I look for the strain along [111] under uniaxial stress at which the density of ZnO (zinc blende) comes to 5.642 g/cm³, within 0.007 g/cm³, using PBEsol in VASP. I could only run the calculations at -3, -1.5, 0, +1.5 and +3 %.

I start at 0 %, which gives 5.706 g/cm³. The last result was too high. Since stretching a crystal usually lowers its density, the target lies toward +3 %, and that run gave 5.642 g/cm³. This is within the tolerance, so I stopped after two runs.